# How the shear strain between [1-100] and [0001] was adjusted to set the mean nearest-neighbour distance of Ti2CrN3 (P-3m1)

For Ti2CrN3 (P-3m1), we looked for the shear strain between [1-100] and [0001] at which the mean nearest-neighbour distance was 2.0481 Å, give or take 0.0020 Å. We ran PBEsol in VASP at one setting after another. We could only run calculations at 0, +2.25, +4.5 and +6.75 %, so we limited the search to these settings.

Our first run was at +2.25 %. It gave 2.0581 Å. Too high. One run did not tell us the direction, so we made a second one at 0 % and got 2.0693 Å.

The last two runs defined a straight line, which met the target at about +4.3 %. We chose +4.5 % as the nearest setting, and it gave 2.0469 Å. That result fell within the tolerance of the target, and we ended the search after three runs.